The question was at which pressure the lattice parameter c of Al4CuPt (P4/mmm) came to 5.5991 Å, within 0.0040 Å. This was answered by PET-MAD-S 1.6 calculations in UPET 0.3.1. We could run the calculations at 0, 2, 4 and 6 GPa, and at no other settings.

Started at 0 GPa. Result: 5.6500 Å.

Result too high. Because pressure usually shortens the lattice parameters, the search moved to 4 GPa, which returned 5.5995 Å.

The search ended here, since the result was inside the tolerance. Total: two runs.